Target: a formation energy of -0.910 eV/atom within 0.070 eV/atom, among 10 crystals of four elements. Each candidate was calculated individually with r2SCAN using VASP 6.6.1. The candidates and their mean nearest-neighbour distances, as obtained in earlier calculations, are as follows.

```
candidate    structure  mean nearest-neighbour distance (Å)
MgZn3Te2S2        P3m1                                2.473
AlIn5As4P2        Pmm2                                2.536
Zr10AlGaSi6      P-31m                                2.755
TaNb2WP4          Amm2                                2.496
TiMoSi3Ge         Amm2                                2.629
BaNbPO2         P4/mmm                                2.342
Zn3Pb3Te5S        P3m1                                2.748
PtIrSiGe            Pm                                2.438
Ga2CuAgSe4        Aem2                                2.415
Cs3Bi2AsF18        P-3                                2.066
```

Among crystals of four elements, a larger mean nearest-neighbour distance has mostly gone with a higher formation energy in earlier results, and the selection was made accordingly.

The first candidate is Zn3Pb3Te5S, with a formation energy of -0.423 eV/atom.

Too high. Moving to a smaller mean nearest-neighbour distance, the next candidate is TiMoSi3Ge (2.629 Å), which yields -0.320 eV/atom.

TiMoSi3Ge moved the result away from the target. The mean nearest-neighbour distance thus does not fully govern the outcome, and the search was continued. To lower the result, a candidate with a smaller mean nearest-neighbour distance was selected: MgZn3Te2S2, with 2.473 Å. It gives -0.884 eV/atom.

This crystal meets the criterion, and the search stops here.